Calculations with the unnamed code at the PBEsol level are used to find the uniaxial strain along z at which TiO2 (anatase) has an energy above the undeformed crystal of 1.0 meV/atom ± 0.3 meV/atom. The permitted settings are -3, -2.4, -1.8, -1.2 and −0.6 %. No other values can be requested.

Run 1: −2.4 %, result 4.0 meV/atom.

Value so far: too high. Physically, the energy rises as the crystal is deformed further. The search therefore moves to −1.2 %, with the result 1.0 meV/atom. That lies within the tolerance, so no further runs are made.